Crystals that contain fluorine selected by their band gap

Among 12 crystals that contain fluorine, we search for one whose band gap equals 10.68 eV to within 0.20 eV. Each candidate is calculated in turn with G0W0@PBE in ABINIT. All calculations start from crystal structures that were first relaxed with PBEsol.

The table below lists the mean atomic mass of each candidate, which is already known.

| candidate | mean atomic mass (u) |
|---|---|
| NaF (rock salt) | 20.99 |
| CaClF (P4/nmm) | 31.51 |
| BaSrF4 (P4/mmm) | 50.16 |
| InF3 (ReO3 type) | 42.95 |
| CdF2 (fluorite) | 50.14 |
| SrF2 (fluorite) | 41.87 |
| HgF2 (fluorite) | 79.53 |
| LiBF4 (P-43m) | 15.62 |
| YF3 (ReO3 type) | 36.48 |
| SrBrF (P4/nmm) | 62.17 |
| BaLiF3 (cubic perovskite) | 40.25 |
| PbF2 (fluorite) | 81.73 |

Among crystals that contain fluorine, a higher mean atomic mass has mostly gone together with a smaller band gap in earlier results, and the search makes use of this.

Starting with HgF2, we obtain a band gap of 2.51 eV. As the value is too low, the next candidate should have a lower mean atomic mass. For NaF, with 20.99 u, the calculation gives 10.67 eV. The search thus ends with this crystal, which matches the target of 10.68 eV within the tolerance. In total it took two runs.